Among 12 crystals of four elements, which one has a Young's modulus of 54.8 GPa (within 10.0 GPa)? We compute candidates singly with PET-OMat-S in UPET 0.3.1. The table below lists the mean nearest-neighbour distance for each candidate, taken from earlier calculations.

| candidate | structure | mean nearest-neighbour distance (Å) |
|---|---|---|
| Cd10Te3Se5S2 | Pm | 2.679 |
| ZrHfV2Si4 | Pm | 2.509 |
| Hf2NbVN4 | Cm | 2.137 |
| K4NiPdAs4 | C2/m | 2.788 |
| TaVCN | P-6 | 2.035 |
| CrCd2Pt2Ru | R3m | 2.656 |
| AlCuSiSe4 | I-4 | 2.357 |
| Sn2Pb2TeS3 | Pmmm | 2.991 |
| Mn6ZnGeC2 | P4/mmm | 2.055 |
| ZrNb2CN2 | Imm2 | 2.223 |
| AlGaIn2As4 | Pmm2 | 2.563 |
| NiPtRuSi6 | Imm2 | 2.392 |

Among crystals of four elements, a larger mean nearest-neighbour distance mostly goes with a lower Young's modulus, according to earlier results. This guides our choice of candidates.

1. AlGaIn2As4 comes first. Its Young's modulus is 76.2 GPa.
2. That is too high, so we take a crystal with a larger mean nearest-neighbour distance: Cd10Te3Se5S2, with 2.679 Å. It gives 39.8 GPa.
3. Fitting a straight line to the last two results places the target at a mean nearest-neighbour distance of about 2.631 Å. CrCd2Pt2Ru, at 2.656 Å, is the closest of those left, and its result is 49.5 GPa.

That matches the target 54.8 GPa within the tolerance, and the search stops at this crystal after three runs.